At which strain along [111] under uniaxial stress does AlSb (zinc blende) reach a volume per atom of 29.88 Å³, within 0.03 Å³? We answer this with PBE calculations in VASP. Only the settings -3, -2, -1 and 0 % are available for runs.

Starting at 0 %, the calculation yields 30.25 Å³. It is known that stretching a crystal usually gives it more volume. As the current value is too high, the search moves to -1 % and obtains 30.08 Å³.

From a straight line through the two latest results, the target should lie near -2.2 %. The closest setting, -2 %, gives 29.90 Å³. The target of 29.88 Å³ is thus met within the tolerance after three runs.

All runs, in the sequence in which they were carried out, are collected here.

```
strain (%)  volume per atom (Å³)
0                          30.25
-1                         30.08
-2                         29.90
```